We search for the strain along [100] under uniaxial stress that brings the volume per atom of PdPtGe2 (Pmn2_1) to 16.787 Å³ ± 0.006 Å³. All runs use PBE in the unnamed plane-wave code. The available settings are -1, 0, +1 and +2 %. No other settings can be run.

The first run, at +2 %, gives 16.827 Å³.

The value so far is too high. Since stretching a crystal usually gives it more volume, the next setting is 0 %. It gives 16.741 Å³.

From a straight line through the last two points, the target lies at about +1.1 %. The run at +1 % gives 16.787 Å³.

This lies within the tolerance. The search stops here, after three runs.